**Finding the strain along [0001] under uniaxial stress at which Na3Li2F5 (R-3m) reaches a given volume per atom**

The volume per atom of Na3Li2F5 (R-3m) depends on the strain along [0001] under uniaxial stress. We seek the setting that gives 10.61 Å³, within 0.02 Å³, using calculations with PET-MAD-S 1.6 in UPET. Runs may be carried out at 0, +1.5, +3 and +4.5 %, and at no other settings.

The first run, at +3 %, gives 10.66 Å³.

We know from physics that stretching a crystal usually gives it more volume. With the present value too high, the appropriate next setting is 0 %, and the calculation there gives 10.50 Å³.

A straight line through the last two runs reaches the target at about +2.1 %. The nearest available setting is +1.5 %, which gives 10.57 Å³.

The settings +1.5 % and +3 % are neighbours, and their results bracket the target of 10.61 Å³. Neither result, however, lies within the tolerance. The closer of the two is +1.5 %, with 10.57 Å³. A straight line between the two results reaches the target at about +2.2 %.